Using VASP 6.6.1 and PBE, we search for the biaxial strain in the (0001) plane at which NaSbO3 (R-3) reaches a birefringence of -0.274 within 0.002. Calculations are available only at the following settings: -1.2, 0, +1.2 and +2.4 %.

The first run, at 0 %, gives -0.240. One run cannot show whether to increase or decrease the setting, and the value is too high. At +1.2 % we obtain -0.257. Next, a straight line through the two latest points suggests about +2.4 %. The nearest available choice, +2.4 %, yields -0.274. With this result inside the tolerance, the search ends after three runs.